## Searching films with (001) faces that contain silver for a given surface energy

Out of 12 films with (001) faces that contain silver, we want the one with a surface energy of 1.103 J/m², give or take 0.090 J/m². Each candidate gets its own PBEsol run in the unnamed plane-wave code. First, the mean nearest-neighbour distance of each candidate. These come from earlier calculations.

```
candidate     crystal structure    film  mean nearest-neighbour distance (Å)
CuAgSn(001)              I4/mmm  19.9 Å                                 2.67
Zr2Ag(001)               I4/mmm  11.9 Å                                 2.96
AlAg8(001)               I4/mmm   8.1 Å                                 2.78
Ag2CO3(001)              P2_1/m   9.8 Å                                 1.56
ZrAg(001)                P4/nmm  13.1 Å                                 2.86
Cu2AgSn(001)               Cmcm   4.4 Å                                 2.63
In5Ag2(001)                C2/m  21.3 Å                                 2.97
AgIO4(001)               I4_1/a   8.8 Å                                 1.90
LiAgF4(001)              P2_1/c  12.1 Å                                 1.89
Ag(001)                     fcc   6.1 Å                                 2.84
Ag2SeO4(001)               Fddd   9.4 Å                                 1.85
KAgSiO3(001)               C2/c   7.5 Å                                 1.87
```

Earlier results on films with (001) faces that contain silver tell us something. Mean nearest-neighbour distances and surface energies mostly rise together there. A larger mean nearest-neighbour distance points to a higher surface energy. That guides the search.

Let's begin with KAgSiO3(001). We get 0.252 J/m². Below target. Next is Cu2AgSn(001), whose mean nearest-neighbour distance is larger, at 2.63 Å. We get 0.987 J/m². The straight line through the last two results hits the target near 2.75 Å in mean nearest-neighbour distance. Of the crystals left, AlAg8(001) is nearest, with 2.78 Å. It comes out at 1.180 J/m². This crystal fits. The search ends here.